Screening crystals of two elements for a chosen Debye temperature

I looked among 12 crystals of two elements for a Debye temperature of 485.59 K, within 20.00 K. The Debye temperature was calculated for one candidate after another, with r2SCAN in GPAW 26.7.0.

I start from the mean nearest-neighbour distances obtained in earlier calculations, which the table below gives for each candidate.

| candidate | structure | mean nearest-neighbour distance (Å) |
|---|---|---|
| ScBi | rock salt | 3.0059 |
| YAg | CsCl type | 3.1401 |
| Li3In | Fm-3m | 2.8836 |
| TaC | zinc blende | 2.0837 |
| LiI | rock salt | 3.0166 |
| ZrC | rock salt | 2.3536 |
| HfC | rock salt | 2.3237 |
| HfAl2 | cubic Laves | 2.7813 |
| YB2 | P6/mmm | 2.1732 |
| ZnO | rock salt | 2.1341 |
| ZrZn2 | cubic Laves | 2.7461 |
| ScB2 | P6/mmm | 2.0533 |

I relied on a trend seen in earlier results for crystals of two elements: where the mean nearest-neighbour distance is larger, the Debye temperature mostly falls.

For the first candidate, YAg, the Debye temperature is 245.44 K. That is too low, so I turned next to a crystal with a smaller mean nearest-neighbour distance: HfAl2, whose mean nearest-neighbour distance is 2.7813 Å. It gives 477.20 K. This is the crystal sought, with a value that matches 485.59 K within the tolerance.